**Finding the biaxial strain in the (0001) plane that gives NaSn2As2 (R-3m) a chosen in-plane stress**

For NaSn2As2 (R-3m), we search for the biaxial strain in the (0001) plane that gives an in-plane stress of 1.3 GPa, within 0.2 GPa, using PBEsol as implemented in VASP. We compute this quantity only at -1.5, -0.75, +0.75 and +1.5 %.

A first calculation at -1.5 % gives -1.7 GPa. The value so far is too low. Since more stretching needs more tensile stress, the next run uses -0.75 %, which gives -0.8 GPa.

The straight line through the two most recent points crosses the target at roughly +1.00 %. Running at +0.75 %, as close as the settings allow, gives 0.8 GPa. Drawing a straight line through the two latest results places the target at about +1.22 %. At the nearest setting, +1.5 %, we find 1.4 GPa. The result meets the tolerance, and no further runs are needed.